**Searching among oxygen-doped crystals that contain carbon for a target substitution energy**

This part of the report searches 12 oxygen-doped crystals that contain carbon for one with a substitution energy of −2.35 eV, within 0.10 eV, and the substitution energy of each candidate is calculated in turn with PBEsol in VASP. The table below gives the change in volume per atom for each candidate, taken from earlier calculations.

<table>
<tr><th>candidate</th><th>crystal structure</th><th>defect</th><th>change in volume (%)</th></tr>
<tr><td>ZrTaCN</td><td>P4/mmm</td><td>O-doped, cell of 32 atoms</td><td>0.25</td></tr>
<tr><td>WC</td><td>WC type</td><td>O-doped, −1.5% biaxial strain in the (0001) plane, cell of 36 atoms</td><td>0.03</td></tr>
<tr><td>TaNbCN</td><td>P3m1</td><td>O-doped, cell of 32 atoms</td><td>0.03</td></tr>
<tr><td>HfTa4NbC6</td><td>P2/m</td><td>O-doped, cell of 24 atoms</td><td>0.29</td></tr>
<tr><td>Hf4C3N</td><td>R-3m</td><td>O-doped, cell of 32 atoms</td><td>−0.52</td></tr>
<tr><td>Ti2CrCN2</td><td>P-3m1</td><td>O-doped, cell of 24 atoms</td><td>−0.56</td></tr>
<tr><td>WMo3C4</td><td>P-6m2</td><td>O-doped, cell of 24 atoms</td><td>−0.02</td></tr>
<tr><td>HfNb2CN2</td><td>P-3m1</td><td>O-doped, cell of 24 atoms</td><td>0.42</td></tr>
<tr><td>HfTiCN</td><td>P4mm</td><td>O-doped, cell of 32 atoms</td><td>0.17</td></tr>
<tr><td>Zr3CN</td><td>R3c</td><td>O-doped, cell of 30 atoms</td><td>−0.06</td></tr>
<tr><td>MgZrInC</td><td>P-6m2</td><td>O-doped, cell of 32 atoms</td><td>−1.02</td></tr>
<tr><td>SrHfB2C2</td><td>P-3m1</td><td>O-doped, cell of 24 atoms</td><td>4.62</td></tr>
</table>

For oxygen-doped crystals that contain carbon, earlier results indicate that a larger change in volume per atom usually goes together with a higher substitution energy. This helped in deciding which candidate to try.

I started with O-doped TaNbCN, and its substitution energy comes out as −1.28 eV. Since the result is too high, I chose a crystal with a smaller change in volume per atom next, namely O-doped MgZrInC (−1.02 %), and it gives −4.24 eV. From a linear estimate based on the last two results, the target lies at a change in volume per atom of about −0.35 %. I therefore chose O-doped Hf4C3N, the nearest remaining candidate with −0.52 %, which gives −3.83 eV. Because the last result is too low, O-doped WMo3C4 was taken next, as its change in volume per atom of −0.02 % is larger, and the calculation gives −2.29 eV. This is close enough to the target of −2.35 eV, so this crystal is the one that was sought, found after four runs.